Screening films with (10-10) faces that contain arsenic for a given electron affinity

We search 12 films with (10-10) faces that contain arsenic for an electron affinity of 3.534 eV, within 0.030 eV, calculating one candidate after another with HSE06@PBE as implemented in GPAW. The structures used here come from a prior relaxation with PBEsol.

Earlier calculations give the band gap of each candidate, as listed below.

\begin{tabular}{lrrr}
\hline
candidate & crystal structure & film & band gap (eV) \\
\hline
Ga3SbAs2(10-10) & – & 10 Å, Sb at the surface & 0.8 \\
Ga3As2N(10-10) & – & 10 Å, N at the surface & 0.5 \\
Al3In3SbAs3P2(10-10) & P31m & 18.6 Å & 1.6 \\
Ga5InAs6(10-10) & P31m & 18.2 Å & 1.5 \\
Li6SbAs(10-10) & R-3m & 6.5 Å & 1.1 \\
Al6SbAs3P2(10-10) & P31m & 18.1 Å & 2.1 \\
Ga3Sb2As(10-10) & – & 11 Å, As at the surface & 1.1 \\
Ga3As2P(10-10) & P6\_3mc & 3.4 Å & 2.6 \\
AlAs(10-10) & wurtzite & 10.4 Å & 2.2 \\
GaAs(10-10) & wurtzite & 3.5 Å & 2.4 \\
AlGa3In2As6(10-10) & P31m & 18.4 Å & 1.3 \\
Al6SbAs5(10-10) & P31m & 12.2 Å & 2.0 \\
\hline
\end{tabular}

Among films with (10-10) faces that contain arsenic, earlier results indicate that the band gap and the electron affinity tend to move in opposite directions. This is used to guide the choice.

We begin with Ga3As2P(10-10), whose electron affinity comes out as 3.103 eV.

With the result below the target, we try Al6SbAs5(10-10), whose band gap of 2.0 eV is smaller. Its result is 3.619 eV.

A linear estimate from the last two results points to a band gap near 2.1 eV. The nearest remaining candidate is Al6SbAs3P2(10-10), at 2.1 eV, which yields 3.573 eV.

The last result is too high, which points to a crystal with a larger band gap. For AlAs(10-10), with 2.2 eV, we get 3.524 eV.

This is the crystal we were looking for, so the search stops here.